# Picking out a crystal with the right maximum zone-centre phonon frequency without LO shift from crystals of three elements

Here we search among 12 crystals of three elements for a maximum zone-centre phonon frequency without LO shift of 86.1 cm⁻¹. A result within 20.0 cm⁻¹ counts as a match. We calculate the candidates one after another with PBE+D3 in CP2K 2026.2. The table below lists the volume per atom of each candidate, known from earlier calculations.

<table>
<tr><th>candidate</th><th>volume per atom (Å³)</th></tr>
<tr><td>GeSnO4 (Cmmm)</td><td>11.181</td></tr>
<tr><td>AlInC (half-Heusler)</td><td>16.649</td></tr>
<tr><td>Al4GaAs5 (Imm2)</td><td>23.314</td></tr>
<tr><td>CsPbBr3 (cubic perovskite)</td><td>41.736</td></tr>
<tr><td>Al2SbAs (P3m1)</td><td>26.436</td></tr>
<tr><td>In2SbAs (R3m)</td><td>32.536</td></tr>
<tr><td>Al2GaSb3 (P3m1)</td><td>29.719</td></tr>
<tr><td>GaAlSb2 (P3m1)</td><td>29.739</td></tr>
<tr><td>GaInS2 (R3m)</td><td>24.194</td></tr>
<tr><td>InBP2 (R3m)</td><td>18.292</td></tr>
<tr><td>GeSeS (P3m1)</td><td>21.638</td></tr>
<tr><td>Al2AsP (P3m1)</td><td>21.883</td></tr>
</table>

Among crystals of three elements, a larger volume per atom mostly goes together with a lower maximum zone-centre phonon frequency without LO shift, as earlier results show. This gives us a useful hint for choosing the next candidate.

We start with AlInC, whose maximum zone-centre phonon frequency without LO shift comes out as 208.6 cm⁻¹. To bring the value down, a crystal with a larger volume per atom is needed. Al2AsP, with a volume per atom of 21.883 Å³, gives 415.9 cm⁻¹. With Al2AsP, the value went the wrong way, even though the rule of thumb suggested otherwise. This shows that the volume per atom alone does not decide the result. The search goes on. Since the value exceeds the target, the next candidate should have a larger volume per atom. The calculation for In2SbAs, whose volume per atom is 32.536 Å³, gives 201.4 cm⁻¹. A straight line through the last two results puts the target at a volume per atom of about 38.262 Å³. Of the candidates left, CsPbBr3 comes nearest, with 41.736 Å³, and it gives 97.4 cm⁻¹. This matches the target of 86.1 cm⁻¹, so this crystal is the one we were looking for. The search took four runs.